A search among crystals of space group P1 for a chosen band gap

Calculations with HSE06 in the unnamed code were made one candidate at a time to find which of 11 crystals of space group P1 had a band gap of 2.6 eV, with a tolerance of 0.2 eV. Relaxation of the crystal structures had been carried out earlier, with r2SCAN. For every candidate, the mean atomic mass had been known beforehand. The values are given below.

| candidate | mean atomic mass (u) |
|---|---|
| ScGaSiGeO7 | 29.8 |
| PtSi3P2 | 56.9 |
| GeSn2TeSe3 | 96.4 |
| SiGe3N4O2 | 33.4 |
| HfZn3AlGa2 | 77.3 |
| SiSn3Se7S | 80.8 |
| PtPb3P2 | 146.4 |
| InCuSeS | 72.3 |
| Nb4As3P | 78.4 |
| Si3SnSe7S | 65.7 |
| TiV7O16 | 27.5 |

The selection was guided by earlier results for crystals of space group P1, in which the band gap was mostly smaller where the mean atomic mass was higher.

The search began with ScGaSiGeO7, which gave 5.8 eV. The value lay above the target. The next candidate therefore had a higher mean atomic mass: SiSn3Se7S, with 80.8 u, which gave 2.5 eV. It was thus the crystal that had been looked for, with a result matching the target of 2.6 eV.